## Tuning the volume per atom of Cd4HgTe5 (Imm2) through the share of Te replaced by Se

Using PET-OMat-S+D3(BJ) in UPET, we search for the share of Te replaced by Se at which the volume per atom of Cd4HgTe5 (Imm2) equals 35.0 Å³ to within 0.3 Å³. We should keep in mind that runs are possible only at 0, 40, 60, 80 and 100 %.

We begin at 100 %, where the calculation yields 28.9 Å³.
A value that is too low at an end of the range tells us which way to go, since settings exist on one side only. The next step is 80 %, and this run gives 30.0 Å³.
Since the last step helped but did not reach the target, we go further, to 60 %, where the calculation gives 31.1 Å³.
That step moved the right way yet fell short, so the next run is at 0 %, further along, and it yields 34.8 Å³.
This meets the target of 35.0 Å³ within the tolerance, which brings the search to an end.

It is helpful to see the whole sequence at once, so the table below gives each run described above in the order in which it was carried out.

\begin{tabular}{lr}
\hline
share replaced (\%) & volume per atom (Å³) \\
\hline
100 & 28.9 \\
80 & 30.0 \\
60 & 31.1 \\
0 & 34.8 \\
\hline
\end{tabular}